The question is at which strain along [100] under uniaxial stress the density of W3MoSi8 (C2/m) equals 9.083 g/cm³, to within 0.008 g/cm³. It is answered by PET-MAD-S 1.6 calculations carried out in UPET 0.3.1. Runs are available only at the following settings: -2.25, -1.5, -0.75 and 0 %.

At −1.5 %, the calculated value is 9.151 g/cm³. As stretching a crystal usually lowers its density, a value that is too high indicates on which side to continue. The next run uses −0.75 % and yields 9.107 g/cm³.

A straight line through the two most recent results crosses the target at approximately −0.34 %. Calculated at 0 %: 9.065 g/cm³. Result of the search: no suitable setting. The target value 9.083 g/cm³ lies between the results for the neighbouring settings −0.75 % and 0 %. Of these, 0 % is closer, at 9.065 g/cm³. Interpolating linearly between them places the target near −0.32 %.